Finding the biaxial strain in the (010) plane at which MgSbF5 (P2_1/c) reaches a target density

We wanted to find the biaxial strain in the (010) plane at which the density of MgSbF5 (P2_1/c) came to 4.134 g/cm³, within 0.008 g/cm³, and answered this with PET-MAD-S 1.6 calculations in UPET. The available settings were -0.8, 0, +0.8 and +1.6 %, and no calculations were made between or beyond them.

The search started with a run at 0 %, which gave 4.194 g/cm³. Given a value that was too high, and given that stretching a crystal usually lowers its density, the search moved to +0.8 %. The calculation returned 4.152 g/cm³. The direction was right, though the step was too small. A run at +1.6 %, further along, gave 4.113 g/cm³. The runs for +0.8 % and +1.6 %, neighbours among the available settings, lay on either side of 4.134 g/cm³. Both were outside the tolerance, so no setting was found. The nearer result was 4.152 g/cm³ for +0.8 %. Along a straight line between the two results, the target would have been reached at about +1.17 %.